### The mean nearest-neighbour distance of crystals of space group R3 that contain gold and the search for a target value

Among 13 crystals of space group R3 that contain gold, one with a mean nearest-neighbour distance of 2.43 Å, within 0.03 Å, is sought. Candidates are calculated one at a time with PBEsol in VASP 6.6.1. Known for all candidates is the mean atomic mass, listed here:

```
candidate    mean atomic mass (u)
InAgAu4                     168.4
Au6SbAsS6                   112.2
ZrCdAu6S6                   112.7
ZrCdAu6Se6                  132.8
InAu4Ge                     162.6
LiTa2AuO6                    66.2
Cu3AuPd2Sn6                 109.4
InAu4Bi                     185.3
CuAuSn2                     124.5
InAu4Sn                     170.2
In4AgAu3                    144.8
GaAu4Pb                     177.5
GaAuSn2O6                    60.0
```

Among crystals of space group R3 that contain gold, a higher mean atomic mass mostly goes with a larger mean nearest-neighbour distance, according to earlier results. The choice of candidate follows this. Au6SbAsS6 comes first. Its mean nearest-neighbour distance is 2.33 Å. The result is too low. Next is CuAuSn2, whose mean atomic mass is higher at 124.5 u, and it gives 2.64 Å. Linear estimate from the last two results: a mean atomic mass of about 116.2 u. The closest remaining candidate is ZrCdAu6S6, at 112.7 u, giving 2.37 Å. The results and the rule behind the search point to a mean atomic mass between 112.7 u and 124.5 u, and none of the untried candidates lies within that range. Of the crystals computed in three runs, ZrCdAu6S6 came closest, at 2.37 Å.